**Search over strain along [0001] under uniaxial stress for a set static permittivity in MgZnO2 (R-3m)**

This entry looks for the strain along [0001] under uniaxial stress at which MgZnO2 (R-3m) has a static permittivity of 15.5, within 0.1. The runs use PBEsol in VASP 6.6.1. Only -2, -1, 0, +1 and +2 % can be used as settings.

The first calculation is done at +2 %. It gives 17.4. The first run sat at the edge of the available settings. It came out too high. Settings on only one side are left to try. The run with 0 % gives 16.3. A linear estimate from the last two runs puts the target near -1.5 %. The run is made at -1 %, the closest available setting. The result is 15.9. A straight line through the last two runs reaches the target at about -2.0 %. The nearest available setting is -2 %. It gives 15.5. This lies close enough to the target of 15.5. The search stops after four runs.

Runs, in the order performed:

\begin{tabular}{lr}
\hline
strain (\%) & static relative permittivity \\
\hline
2 & 17.4 \\
0 & 16.3 \\
-1 & 15.9 \\
-2 & 15.5 \\
\hline
\end{tabular}